## Tuning the volume per atom of Co6AsP (C2) by biaxial strain in the (010) plane

The task is to find the biaxial strain in the (010) plane at which the volume per atom of Co6AsP (C2) reaches 10.73 Å³, within 0.01 Å³. This is determined by calculations with PBEsol in the unnamed code. Calculations are available only at the following settings: -1.5, -1, -0.5 and 0 %.

At 0 %, the calculated value is 10.87 Å³. The last value is too high. Because stretching a crystal usually gives it more volume, the search moves to -0.5 %. The result there is 10.82 Å³.

A straight line through the last two points meets the target at about -1.40 %, so the next run is at -1.5 %, the nearest available setting. It gives 10.73 Å³. The deviation from the target is within the tolerance, which ends the search.